Which of the crystals of space group P3m1 has the wanted mean nearest-neighbour distance

The task is to find, among 11 crystals of space group P3m1, a crystal with a mean nearest-neighbour distance of 2.809 Å, to within 0.020 Å. Each candidate is calculated separately with r2SCAN in VASP 6.6.1. The mean atomic mass of every candidate is known beforehand and is shown below.

```
candidate    mean atomic mass (u)
Ta4PtSnC4                     109
Al3Ga2In3N8                    42
Al3In3PN5                      44
Si11Sn                         36
MgZnCdSe3                      73
SiGe7Sn4                       84
AlGa2As2P                      58
NaAu2Br2Cl                    102
GaInSbP3                       67
Cd5HgS6                        80
InNiAu                        123
```

We can make use of earlier results for crystals of space group P3m1. In those, the mean atomic mass and the mean nearest-neighbour distance mostly rise together, so a higher mean atomic mass points to a larger mean nearest-neighbour distance.

First in line is AlGa2As2P. The calculated mean nearest-neighbour distance is 2.409 Å. The result falls short of the target. So we look for a higher mean atomic mass and take NaAu2Br2Cl, with 102 u. Its result is 2.814 Å. NaAu2Br2Cl meets the target with 2.814 Å. The search ends after two runs.